# Locating a crystal with a specified density among crystals that contain titanium

Among 12 crystals that contain titanium, a crystal with a density of 7.499 g/cm³, within 0.200 g/cm³, was sought. Candidates were calculated one after another with PBE in CP2K 2026.2.

The mean atomic mass of each candidate was already known and is listed in the following table.

```
candidate,structure,mean atomic mass (u)
BaTiS3,P6_3/mmc,56.3
ZrTiN2,P-6m2,41.8
CaTiN2,P-6m2,29.0
HfTi2TaN4,I-4m2,63.9
Ti2N,rutile,36.6
TiSi2SnO8,P3,29.2
TiO2,C2/m,26.6
TiTaV2Si8,C222,46.3
Ti4Ni4PtSi2Ge,Pm,62.5
Ba4Hf2TiSnO12,I4/mmm,63.2
TiAlCoNi,P4mm,48.1
KTiSeO,Pmm2,45.5
```

The choice was guided by earlier results for crystals that contain titanium, in which a higher mean atomic mass mostly went with a higher density. The search began with KTiSeO, which gave 3.101 g/cm³. To bring the value up, the search moved to a higher mean atomic mass: HfTi2TaN4, with 63.9 u, gave 10.223 g/cm³. A straight line through the last two results gave about 56.9 u for the mean atomic mass at the target. The candidate left closest to this was BaTiS3, at 56.3 u, and it gave 3.933 g/cm³. A straight line through the last two results placed the target at a mean atomic mass of about 60.6 u. Of the remaining candidates, Ti4Ni4PtSi2Ge came nearest, with 62.5 u, and gave 7.466 g/cm³. This crystal met the target within the tolerance, which concluded the search after four runs.